This search looks among 9 crystals that contain selenium for a minimum direct gap of 2.1 eV within 0.1 eV. Candidates are taken one by one, and each is calculated with HSE06+D3(BJ) in VASP. The crystal structures used here had been relaxed beforehand with r2SCAN+D3(BJ). We already have the mean atomic mass for each crystal, as follows.

\begin{tabular}{lr}
\hline
candidate & mean atomic mass (u) \\
\hline
In5BiSe9 (Cm) & 99.59 \\
WSe2 (P6\_3/mmc) & 113.93 \\
InSe (R3m) & 96.90 \\
AlSe (P6\_3mc) & 52.98 \\
ZrSeS (P3m1) & 67.42 \\
Se2C (Cmce) & 56.65 \\
AlSe (P-6m2) & 52.98 \\
AlSe (R3m) & 52.98 \\
In2TeSe (R3m) & 109.05 \\
\hline
\end{tabular}

For crystals that contain selenium, earlier results suggest that the minimum direct gap is mostly smaller where the mean atomic mass is higher. We use this as a guide.

1. We start with WSe2, which gives 1.9 eV.
2. The result lies below the target, so we pick In2TeSe, whose mean atomic mass of 109.05 u is lower. Its result is 0.8 eV.
3. With In2TeSe, the result moved the wrong way. The rule of thumb is only a rough guide, and the mean atomic mass is not all that matters. We carry on. Since the result is below the target, the next candidate should have a lower mean atomic mass. We choose ZrSeS (67.42 u), which gives 2.1 eV.

This matches the target of 2.1 eV within the tolerance, so this crystal is the one we were looking for, found after three runs.